Finding the pressure that gives ZnCd5O6 (P-3m1) the wanted lattice parameter c

The question was at which pressure the lattice parameter c of ZnCd5O6 (P-3m1) reached 15.696 Å, within 0.020 Å. I answered it with calculations using r2SCAN in VASP. Runs were possible at 0, 5, 10 and 20 GPa and at no other settings.

At 0 GPa, the first result was 16.194 Å. The result so far was too high, and pressure usually shortens the lattice parameters. That pointed to 10 GPa as the next setting, which gave 15.913 Å. From a linear estimate based on the last two runs, the target lay at about 17.7 GPa. I used 20 GPa, the nearest setting available, and got 15.697 Å. With 15.697 Å at 20 GPa, the target of 15.696 Å was met, after three runs.